The question was at which biaxial strain in the (010) plane the in-plane stress of Cd7HgS8 (Cm) would come to -0.5 GPa, with a tolerance of 0.1 GPa. Calculations with CHGNet 0.3.0+D3(BJ) in the chgnet package were used to answer it. Runs could be carried out only at -2, -1, +1 and +2 %.

The search began with a run at +2 % and a result of 0.7 GPa. The result was too high, and it is known that more stretching needs more tensile stress. The search therefore moved to -1 %, which gave -0.5 GPa. This met the requirement, and no further runs were made.